# Which biaxial strain in the (001) plane yields the wanted mean nearest-neighbour distance in ZrTi2PtSi4 (Pm)

Which biaxial strain in the (001) plane gives ZrTi2PtSi4 (Pm) a mean nearest-neighbour distance of 2.492 Å? A deviation of up to 0.001 Å is accepted. The mean nearest-neighbour distance is calculated with r2SCAN in VASP. The choice of setting is limited to -1.5, -1, -0.5 and 0 %.

At -1 %, the result is 2.488 Å. The result is too low, and stretching a crystal usually moves its atoms apart. So -0.5 % is the next setting. It yields 2.492 Å. This meets the target, 2.492 Å, within the tolerance. The search took two runs.